The task is to find, among 9 crystals of space group P-43m that contain nitrogen, a crystal whose shear modulus is 37.82 GPa, within 3.00 GPa. Each candidate is calculated in turn with MACE-MPA-0 as implemented in MACE 0.3.16.

As a starting point, the table below gives the formation energy of each candidate, taken from earlier calculations.

| candidate | formation energy (eV/atom) |
|---|---|
| Al4PN3 | −0.98 |
| B4PN3 | −0.52 |
| In4PN3 | 0.06 |
| Mg4ReN4 | −0.12 |
| InB3N4 | −0.14 |
| In3BN4 | −0.01 |
| Ni4N | 0.22 |
| AlIn3N4 | −0.30 |
| Mg4VN4 | −0.45 |

Among crystals of space group P-43m that contain nitrogen, a higher formation energy has mostly gone together with a lower shear modulus in earlier results, and the choice of candidates is guided by this.

For Mg4VN4, the first candidate, the shear modulus comes out as 78.36 GPa. This is too high, so a crystal with a higher formation energy comes next: In4PN3, whose formation energy is 0.06 eV/atom. It gives 37.30 GPa. With this result, the crystal sought has been found, after two runs in total.